**Data for hafnium vacancies: locating a given defect formation energy**

The aim is to find which of 11 hafnium vacancies has a defect formation energy of 5.36 eV, to within 0.60 eV. The defect formation energy is calculated with PET-OMat-S in UPET, one candidate at a time. The following table lists the maximum shift of a host atom of the candidates, drawn from calculations carried out earlier.

| candidate | crystal structure | defect | max. shift of a host atom (Å) |
|---|---|---|---|
| HfCo2Si2 | I4/mmm | Hf vacancy, cell of 24 atoms | 0.1 |
| HfOs | R-3m | Hf vacancy, +2% biaxial strain in the (111) plane, cell of 31 atoms | 0.1 |
| ZrHf | WC type | Hf vacancy, cell of 35 atoms | 0.1 |
| ZrHf2CN2 | P3m1 | Hf vacancy (next to 3 C and 3 N), cell of 23 atoms | 0.1 |
| BaSr2Hf3O9 | P4/mmm | Hf vacancy (site 1 of 2), cell of 29 atoms | 0.2 |
| Sr2ZrHfO6 | P4/mbm | Hf vacancy, cell of 39 atoms | 0.2 |
| Hf2Mn | Fd-3m | Hf vacancy (14-fold site), cell of 23 atoms | 0.2 |
| HfTiO4 | P-42_1m | Hf vacancy, cell of 23 atoms | 0.5 |
| Hf2SnC | P6_3/mmc | Hf vacancy, cell of 31 atoms | 0.1 |
| HfP | P6_3/mmc | Hf vacancy, cell of 31 atoms | 0.1 |
| Hf2S | P6_3/mmc | Hf vacancy, cell of 23 atoms | 0.1 |

Among hafnium vacancies, a larger maximum shift of a host atom has mostly gone with a higher defect formation energy in earlier results, and the choice of candidates is guided by this. The first candidate is the Hf vacancy in BaSr2Hf3O9, with a defect formation energy of 16.51 eV. The value is too high. A crystal with a smaller maximum shift of a host atom is taken next, the Hf vacancy in HfOs (0.1 Å), and gives 5.19 eV. The crystal sought has therefore been found, after two runs.